At what biaxial strain in the (001) plane does TaWC2 (Pmm2) attain a volume per atom of 10.84 Å³, to within 0.02 Å³? Calculations with r2SCAN in VASP are used to answer this. Within this study, a crystal can be evaluated at -1, 0, +1 and +2 % only.

Starting at 0 %, one obtains 10.98 Å³. So far the value is too high. It is known that stretching a crystal usually gives it more volume. The search therefore moves to −1 %, and the result is 10.83 Å³. With this result inside the tolerance, the search is complete after two runs. An interpolation between runs places the exact value of 10.84 Å³ at approximately −0.93 %.